We calculate the substitution energy of 13 rhenium-doped crystals one after another, with r2SCAN in the unnamed plane-wave code, until one lands within 0.200 eV of −1.207 eV.

The distance to the site's neighbours of each candidate is known from earlier calculations and appears below.

```
candidate	crystal structure	defect	mean distance to neighbours (Å)
MoP	WC type	Re-doped, cell of 36 atoms	2.4446
Nb3W	Pmmm	Re-doped, −0.8% biaxial strain in the (100) plane, cell of 32 atoms	2.7768
Mn3Al10	P6_3/mmc	Re-doped, cell of 26 atoms	2.6545
NbN	NiAs type	Re-doped, cell of 36 atoms	2.1515
Ta	bcc	Re-doped, cell of 32 atoms	2.7889
BiFeO3	R3c	Re-doped, cell of 40 atoms	2.0058
Ni	fcc	Re-doped, cell of 27 atoms	2.4732
ScTaO4	P2/c	Re-doped, cell of 24 atoms	1.9752
ZnTe	zinc blende	Re-doped, cell of 32 atoms	2.5969
InAs	zinc blende	Re-doped, cell of 32 atoms	2.4055
Mn2Al	I4/mmm	Re-doped, cell of 27 atoms	2.4792
HfN	rock salt	Re-doped, cell of 32 atoms	2.2721
Pd	fcc	Re-doped, cell of 27 atoms	2.7112
```

Among rhenium-doped crystals, earlier results show that a larger distance to the site's neighbours mostly goes with a lower substitution energy. This guides the choice. The candidate Re-doped Mn3Al10 goes first and gives −0.170 eV. Since the value is too high, we choose Re-doped Nb3W, whose distance to the site's neighbours is larger at 2.7768 Å. Its result is −0.938 eV. The value is too high. Next comes Re-doped Ta, with a larger distance to the site's neighbours of 2.7889 Å, and it gives −1.103 eV. The value falls within the tolerance, which makes this the crystal the search looks for.